The question is at which share of N replaced by S the lattice parameter c of TaNbVN3 (P-6) reaches 2.8812 Å, within 0.0030 Å. This can be answered with calculations using PET-OMat-S in UPET 0.3.1. The set of settings is fixed at 0, 5.56, 11.11 and 16.67 %, and runs outside that set are not possible.

I started at 0 %, which gives 2.8403 Å. The first run used a setting at one end of the range, and its value came out too low. That leaves only the settings on one side, so the next run uses 5.56 %. It gives 2.8630 Å. From a straight line through the two most recent results, the target should be at about 10.0 %. The run at 11.11 %, as close as possible to that, gives 2.8830 Å. That falls within the tolerance around the target, which ends the search.